This entry searches for the pressure at which Sr2ZrNbO6 (P4/mmm) has a mean nearest-neighbour distance of 2.2081 Å, within 0.0020 Å. All runs use PBE in Quantum ESPRESSO 7.5. Runs are available only at 0, 2, 4 and 8 GPa.

First run: 0 GPa, giving 2.2153 Å. So far the value is too high. The search moves to 2 GPa because pressure usually brings the atoms closer together. Result: 2.2069 Å. This is within the tolerance. The search ends. Exactly 2.2081 Å would lie at about 1.71 GPa, interpolated between runs.